We look for the pressure at which the lattice parameter a of CoSn (P6/mmm) reaches 5.1240 Å, within 0.0100 Å, and answer this with PET-MAD-S 1.6 calculations in UPET. At present the workflow accepts just the settings 0, 5, 10 and 20 GPa.

Our first run uses 0 GPa and returns 5.2435 Å.
The current value is too high, and pressure usually shortens the lattice parameters. The next run therefore uses 5 GPa and returns 5.1819 Å.
A straight line through the last two runs reaches the target at about 9.7 GPa. The nearest available setting is 10 GPa, and it gives 5.1301 Å.
This falls within the tolerance, which completes the search in three runs.